# Tuning the pressure to reach a chosen volume per atom in CoPt (P4/mmm)

Take CoPt (P4/mmm). We change its pressure until the volume per atom is 13.161 Å³, within 0.020 Å³. The calculations are MEAM, done in LAMMPS 22 Jul 2025. Nothing between the listed points is computed. The available settings are 0, 1.5, 3, 4.5 and 6 GPa.

First try: 0 GPa. That gives 13.503 Å³. The value came out too high. What we know is that pressure lowers the volume per atom. So 1.5 GPa is the sensible next step. It gives 13.413 Å³.

The last two runs define a straight line. That line reaches the target around 5.7 GPa. So we go to 6 GPa, which gives 13.163 Å³. This meets the target 13.161 Å³ within the tolerance. No more runs are needed.